At which biaxial strain in the (001) plane does the volume per atom of Si (Ia-3) come to 17.458 Å³, within 0.030 Å³? Calculations with WC, run in GPAW, are used to answer this. Runs can be performed at the following settings only: -2.4, -1.6, -0.8 and 0 %.

At 0 %, the first result is 18.066 Å³. So far the result is too high. It is known that stretching a crystal usually gives it more volume. The next setting was therefore -0.8 %, which gave 17.866 Å³. A straight line through the two latest results meets the target at about -2.43 %. The setting -2.4 % is taken as nearest and gives 17.460 Å³. With this, the target of 17.458 Å³ is matched within the tolerance. The search ends here.